Finding the share of Zr replaced by Al that gives ZrRu (CsCl type) the wanted volume per atom

Using PBE in SIESTA, I search for the share of Zr replaced by Al at which the volume per atom of ZrRu (CsCl type) equals 17.5 Å³, within 0.2 Å³. I can only run the calculation at the following settings: 0, 33.3, 66.7 and 100 %.

I start with a run at 33.3 % and obtain 16.3 Å³. The value so far is too low, but I do not yet know which way to go. A second run at 66.7 % gives 15.0 Å³. If I draw a straight line through the last two results, it meets the target near 2 %. I run the closest available setting, 0 %, and obtain 17.5 Å³. This result lies within the tolerance of the target value, so no further run is needed.